# Finding a crystal with a chosen lattice parameter a among crystals of space group P2_13 that contain germanium

Calculations with PBE in VASP are used to find which of 11 crystals of space group P2_13 that contain germanium reaches a lattice parameter a of 5.000 Å, within 0.020 Å. We go through the candidates one by one.

The mean atomic mass is already known for every candidate. It is listed below.

| candidate | mean atomic mass (u) |
|---|---|
| NiGe | 65.66 |
| RuGe | 86.85 |
| PtGe | 133.86 |
| PdGe | 89.53 |
| WGe | 128.24 |
| CoGe | 65.78 |
| BaCoGe | 89.63 |
| MoGe | 84.29 |
| OsGe | 131.43 |
| FeGe | 64.24 |
| MnGe | 63.78 |

For crystals of space group P2_13 that contain germanium, earlier results suggest a pattern. Where the mean atomic mass is higher, the lattice parameter a is mostly larger as well. We let this guide the search. The first candidate is BaCoGe, which gives 6.597 Å. That is too high, so next we pick a crystal with a lower mean atomic mass: MnGe, at 63.78 u. It gives 4.759 Å. A linear estimate from the last two results points to a mean atomic mass of about 67.17 u. Among the remaining crystals, CoGe is closest at 65.78 u, and it yields 4.636 Å. This is a setback. CoGe lands further from the target, contrary to the rule of thumb, which shows that the mean atomic mass is not the only factor. We keep searching. We are below the target, so the next crystal should have a higher mean atomic mass. MoGe fits, with 84.29 u, and gives 5.000 Å. This is within the tolerance of the target, so this crystal is the one we were looking for.